## Finding a target density of states near the Fermi level among films that contain nickel

I want to find which of 13 films that contain nickel has a density of states near the Fermi level of 0.542 states/eV per atom, within 0.030 states/eV per atom. I calculate the density of states near the Fermi level for one candidate at a time with PBEsol in Quantum ESPRESSO. The mean nearest-neighbour distance for every candidate is known from previous runs. Here they are:

| candidate | crystal structure | film | mean nearest-neighbour distance (Å) |
|---|---|---|---|
| ZrNiSi2(100) | Pmn2_1 | 7.7 Å | 2.4076 |
| YNi2B2C(100) | I4/mmm | 5.3 Å | 1.8199 |
| CoNi2Si6(001) | Immm | 5.7 Å | 2.2974 |
| NiAs2(010) | Pnnm | 11.5 Å | 2.3128 |
| NiAu(001) | C2/m | 8.6 Å | 2.5171 |
| NiPd3(001) | C2/c | 4.4 Å | 2.5521 |
| Al2CoNi(001) | P2_1 | 13.7 Å | 2.3676 |
| KNi2Se2(101) | I4/mmm | 11.1 Å | 2.4796 |
| FeCo2Ni(110) | P4/mmm | 6.9 Å | 2.3891 |
| Ni2Si(100) | Pnma | 7.4 Å | 2.2856 |
| Ni2Ge(010) | Pnma | 7.6 Å | 2.3522 |
| Ni3Ge2(11-20) | P-6m2 | 3.9 Å | 2.3636 |
| TiNiGe2(100) | Pmn2_1 | 5.8 Å | 2.4766 |

Earlier results for films that contain nickel show that those with a larger mean nearest-neighbour distance mostly have a higher density of states near the Fermi level. I use this to choose the next candidate. First run: Ni3Ge2(11-20), with a density of states near the Fermi level of 0.885 states/eV per atom. To bring the value down I chose CoNi2Si6(001), whose mean nearest-neighbour distance of 2.2974 Å is smaller. Its result is 0.543 states/eV per atom. Good enough: this crystal meets the target, and it took two runs.